Identifying a crystal with a prescribed maximum zone-centre phonon frequency without LO shift among crystals that contain germanium

We searched among 11 crystals that contain germanium for one with a maximum zone-centre phonon frequency without LO shift of 280 cm⁻¹, within 9 cm⁻¹, calculating the maximum zone-centre phonon frequency without LO shift with optB88-vdW in CP2K 2026.2 for one candidate at a time. For each candidate, the volume per atom obtained in earlier calculations is given in the table below.

```
candidate          volume per atom (Å³)
GeSnO2 (P4mm)                     17.39
GeTeSe (P3m1)                     26.04
Ge2Sb2Te5 (P-3m1)                 31.79
GeSeS (P3m1)                      22.06
ZnGeS2 (P4mm)                     21.80
Ge3SnSe2S2 (Pm)                   24.81
Ge3Sb4 (Fd-3m)                    30.66
Ba3GeS4 (Pm-3m)                   31.21
ZnGeN2 (R3m)                      12.10
GeS2 (Pa-3)                       19.05
GeBiSbTe4 (R3m)                   34.01
```

The choice of candidates was guided by earlier results for crystals that contain germanium, in which a larger volume per atom mostly goes together with a lower maximum zone-centre phonon frequency without LO shift. The first candidate, Ge3Sb4, gives a maximum zone-centre phonon frequency without LO shift of 166 cm⁻¹. This is below the target, so we turned to a crystal with a smaller volume per atom, namely GeTeSe (26.04 Å³), which gives 163 cm⁻¹. Unexpectedly in light of the rule of thumb, GeTeSe brings the value further from the target, implying that more than the volume per atom is involved. We then continued the search. As the value lies below the target, the search continued with ZnGeS2, which has a smaller volume per atom of 21.80 Å³ and gives 299 cm⁻¹. Going by a linear estimate through the last two results, the target lies at a volume per atom near 22.39 Å³. Among the remaining crystals, GeSeS is closest with 22.06 Å³, and it gives 329 cm⁻¹. Against the rule of thumb, GeSeS yields a value further from the target, so the volume per atom alone cannot account for the trend. We continued with the candidates still left. As the value lies above the target, the search continued with Ge3SnSe2S2, which has a larger volume per atom of 24.81 Å³ and gives 284 cm⁻¹. This crystal is therefore the one sought, and the search ended after five runs.